The aim is to find, among 10 crystals of space group Pm-3m, one with a density of 7.454 g/cm³ to within 0.100 g/cm³. Each candidate is calculated in turn with PBE in the unnamed code.

The known mean atomic mass of all candidates is listed in the following table.

| candidate | mean atomic mass (u) |
|---|---|
| NaZr4 | 77.6 |
| GaSe4 | 77.1 |
| SnPb3Se4 | 132.0 |
| Lu4Pd | 161.3 |
| Te | 127.6 |
| Cr3MoSb | 74.7 |
| Ge3P5 | 46.6 |
| Ti3AlC | 36.5 |
| In2Sb3 | 119.0 |
| Al3Te3H2 | 58.2 |

Candidates are chosen using a trend seen in earlier results for crystals of space group Pm-3m. Those with a higher mean atomic mass mostly show a higher density.

First, Cr3MoSb: the result is 5.987 g/cm³. To raise the value, the next candidate has a higher mean atomic mass. This is In2Sb3 at 119.0 u, giving 5.395 g/cm³. In2Sb3 did not follow the expected trend: its result lies further from the target. Other factors besides the mean atomic mass matter, and the search continues. To raise the value, the next candidate has a higher mean atomic mass. This is Lu4Pd at 161.3 u, giving 8.789 g/cm³. From the last two results, a linear estimate points to a mean atomic mass of roughly 144.7 u. Among those left, SnPb3Se4 is closest with 132.0 u. It returns 7.424 g/cm³. This is within the tolerance, so this crystal is the one sought.